**Finding a crystal with a chosen volume per atom among crystals that contain iron**

I look for a volume per atom of 15.3 Å³, within 0.3 Å³, among 12 crystals that contain iron. Each candidate is calculated separately with PBE in VASP.

Each candidate with its known mean atomic mass:

| candidate | structure | mean atomic mass (u) |
|---|---|---|
| MnIn2FeO6 | R3 | 44 |
| Y2Ga2Fe15 | R-3m | 61 |
| Ho2MgFe2 | P4/mbm | 93 |
| Fe5Co4Pd | P4/mmm | 62 |
| Sr2Fe2S2OF2 | I4/mmm | 45 |
| Fe21Mo2C6 | Fm-3m | 50 |
| La2TiFeO6 | P4/mmm | 48 |
| Ho9Fe5Si8 | Immm | 90 |
| Y9Fe10Si10 | Immm | 57 |
| Sc10FeGe6Sn | P-31m | 59 |
| Zr5FeAs3 | P6_3/mcm | 82 |
| Sm2Al2Fe15 | R-3m | 63 |

I rely on a trend seen in earlier results for crystals that contain iron: a higher mean atomic mass usually means a larger volume per atom.

I start with Fe5Co4Pd. Its volume per atom comes out at 12.0 Å³.

Too low a result was obtained, and the next candidate, Zr5FeAs3, was picked for its higher mean atomic mass of 82 u. Its result is 18.4 Å³.

Too high. Moving to a lower mean atomic mass, the next choice is Sm2Al2Fe15 (63 u), which yields 13.5 Å³.

I made three runs in total and found nothing. Judging by those results and the search rule, the wanted mean atomic mass lies between 63 u and 82 u. I have no untried candidate there. The closest I got was 13.5 Å³, for Sm2Al2Fe15.